Search over biaxial strain in the (0001) plane for CoPtO2 (R-3m). Target volume per atom: 10.704 Å³ ± 0.040 Å³. Method r2SCAN, program unnamed. The grid of settings is fixed at 0, +1.5, +3 and +4.5 %, so every run has to use one of these.

The starting run, at 0 %, yields 10.229 Å³. As stretching a crystal usually gives it more volume, a value that is too low calls for a step toward +3 %. That run gives 10.713 Å³.

This result is close enough to 10.704 Å³, and the search ends. For exactly 10.704 Å³, interpolation gives about +2.94 %.